**Al2Ga3As5 (I-4m2): choosing the biaxial strain in the (001) plane to reach a given volume per atom**

This section determines the biaxial strain in the (001) plane at which Al2Ga3As5 (I-4m2) has a volume per atom of 23.14 Å³, to within 0.05 Å³, using PET-MAD-S 1.6 calculations in UPET 0.3.1. I could run the calculations only at the following settings: -2, -1, 0, +1 and +2 %.

A first run at +2 % resulted in 23.34 Å³. The last result was too high, and because stretching a crystal usually gives it more volume, the following run used 0 %. It returned 22.86 Å³.

From a straight line through the previous two runs, I estimated about +1.2 %. The nearest setting available was +1 %, where the value came out as 23.11 Å³. Since this value lies within the tolerance, no further runs were needed, and the search took three runs in total.